The question is which of 15 crystals that contain germanium has a band gap of 3.53 eV, within 0.20 eV. The band gap is calculated for one candidate at a time with PBEsol in GPAW with local orbitals.

Known values of the mean atomic mass for the candidates are as follows.

| candidate | structure | mean atomic mass (u) |
|---|---|---|
| Si3GeSnC3 | P3m1 | 38.95 |
| Si5GeN8 | Pm | 23.22 |
| Co3GeSnS2 | R-3m | 61.75 |
| SiGeSn2Te8 | Pmmm | 113.24 |
| Mg2GeH2O5 | Imm2 | 20.33 |
| GePb4C | Cm | 152.24 |
| Pt2SiGe | Pmma | 122.72 |
| ScInSiGeO7 | P1 | 33.86 |
| SiGe2Sn3N8 | Pm | 45.82 |
| GeSnO2 | P2_1/m | 55.83 |
| Ge2SnO6 | C222 | 40.00 |
| GeSnSe4 | P2_1/c | 84.54 |
| Si7Ge4PbC4 | P3m1 | 46.40 |
| ZnBeGeSnP4 | I-4 | 48.70 |
| GeC3O8 | C2 | 19.72 |

Within crystals that contain germanium, those with a higher mean atomic mass have in earlier results mostly shown a smaller band gap. The next candidate is chosen with this in mind. The first candidate is Co3GeSnS2, whose band gap comes out as 0.00 eV. The value lies below the target. Choosing a lower mean atomic mass, the next candidate is Mg2GeH2O5 at 20.33 u, giving 3.62 eV. With this result the search among the crystals is complete, after two runs.